The question here is which of 14 films with (001) faces has an electron affinity of 3.181 eV, to within 0.200 eV. I calculated the electron affinity of the candidates one after another with HSE06@PBE, using GPAW. All calculations start from structures that I relaxed previously with PBEsol. The following table gives the previously calculated band gap for each candidate.

\begin{tabular}{lrrr}
\hline
candidate & crystal structure & film & band gap (eV) \\
\hline
Na2CdSnS4(001) & I-42m & 9.9 Å & 1.282 \\
KI(001) & rock salt & 17.5 Å & 4.937 \\
MgZnO2(001) & – & 8 Å, Zn at the surface & 3.112 \\
CdSnO3(001) & C2/m & 14.1 Å & 2.274 \\
LuNbO4(001) & P2/c & 7.8 Å & 5.564 \\
C(001) & Ia-3 & 4.5 Å, H-capped & 3.649 \\
CaCl2(001) & – & 10 Å, Ca at the surface & 6.384 \\
GaCl2(001) & Pnna & 14.2 Å & 4.726 \\
Li2PtF6(001) & P4\_2/mnm & 13.7 Å & 4.608 \\
AlHO2(001) & Pa-3 & 4.8 Å & 6.012 \\
ZrHfO4(001) & P2\_1 & 5.2 Å & 4.398 \\
CaSe(001) & rock salt & 11.8 Å & 3.260 \\
SnSO(001) & P2\_13 & 11.5 Å & 1.977 \\
ZrGeO4(001) & I4\_1/a & 13.2 Å & 5.915 \\
\hline
\end{tabular}

For films with (001) faces, previous results indicate that the electron affinity is mostly smaller when the band gap is larger. This guided my selection. The search opened with ZrGeO4(001), which yielded 2.924 eV. That is too low. Moving to a smaller band gap, I calculated LuNbO4(001), whose band gap is 5.564 eV, and found 2.948 eV. Drawing a straight line through the two most recent points, I expect the target at a band gap of roughly 2.156 eV. I therefore calculated CdSnO3(001), whose band gap of 2.274 eV is the closest left, and obtained 5.914 eV. A straight line through the last two results puts the target at a band gap of about 5.306 eV. Of the remaining candidates, KI(001) comes closest, at 4.937 eV, and it gave 1.427 eV. A linear estimate from the last two results places the target near a band gap of 3.896 eV. The nearest remaining candidate is C(001), with 3.649 eV, which gave 0.925 eV. With C(001), the value went the wrong way, despite the rule of thumb. I conclude that the band gap is not all that counts, and I continued with the remaining candidates. With the result too low, I selected MgZnO2(001), which has a smaller band gap of 3.112 eV. It yielded 3.238 eV. With 3.238 eV, MgZnO2(001) lies within the tolerance of the target. The search took six runs.